# Matching the volume per atom of AlGaIn2O6 (P-6m2) to a target through the strain along [0001] under uniaxial stress

Question: which strain along [0001] under uniaxial stress gives AlGaIn2O6 (P-6m2) a volume per atom of 11.728 Å³, to within 0.008 Å³? Runs with VASP at the PBE level settle it. Runs are available only at 0, +1, +2 and +3 %.

A first calculation at 0 % yields 11.634 Å³. So far the result is too low, and stretching a crystal usually gives it more volume. The search therefore moves to +2 %, with 11.732 Å³. That matches 11.728 Å³ within tolerance, so the search stops here, after two runs. Interpolation between the runs gives about +1.92 % for exactly 11.728 Å³.